Among 10 crystals that contain barium, we seek one whose formation energy is -1.8583 eV/atom within 0.0700 eV/atom, calculating candidates one by one with SevenNet-0 in SevenNet 0.13.0.

Values of the volume per atom, known from earlier calculations, are given for each candidate in the table below.

| candidate | volume per atom (Å³) |
|---|---|
| Ba2Pt3O8 (R-3m) | 16.035 |
| Ba2CaTi3O9 (P-3m1) | 12.680 |
| Ba2CaSn3O9 (P-3m1) | 14.272 |
| K2BaGeO4 (I-4) | 20.984 |
| BaTiO3 (Amm2) | 13.605 |
| Ba2CaNb4PbO12 (I4/mmm) | 13.945 |
| BaSrHfSnO6 (R-3m) | 14.431 |
| BaNi2GeAs (C2/m) | 20.293 |
| Ba3Ca3AlBiO2 (P-4m2) | 28.671 |
| Ba4HfSn3O12 (Im-3m) | 14.719 |

Within crystals that contain barium, those with a larger volume per atom have mostly shown a higher formation energy in earlier results, and the selection follows this rule. The first candidate is Ba2Pt3O8, with a formation energy of -1.2516 eV/atom. The next candidate, Ba2CaTi3O9, has a smaller volume per atom of 12.680 Å³, chosen because the last result was too high. Its result is -3.1145 eV/atom. The last two results, taken along a straight line, suggest a volume per atom of roughly 14.942 Å³. Among the candidates left, Ba4HfSn3O12 with 14.719 Å³ is the closest match and gives -2.5400 eV/atom. At this point the search is closed without a result. Its guiding rule and the values obtained so far require volume per atom between 14.719 Å³ and 16.035 Å³. The untried candidates all lie outside this window. The nearest computed value was Ba2Pt3O8's, at -1.2516 eV/atom.